The aim is to find the pressure giving Si3GeSnC3 (P3m1) a density of 5.06 g/cm³, accurate to 0.02 g/cm³. Each run is an LDA calculation in VASP 6.6.1. The set of possible runs is fixed: 0, 3, 6, 9 and 12 GPa.

We start at 6 GPa, which gives 4.90 g/cm³. The current value is too low. It is known that pressure raises the density, so 12 GPa is the sensible next step. The run at 12 GPa gives 5.06 g/cm³. This meets the target of 5.06 g/cm³ within the tolerance, so no further runs are needed.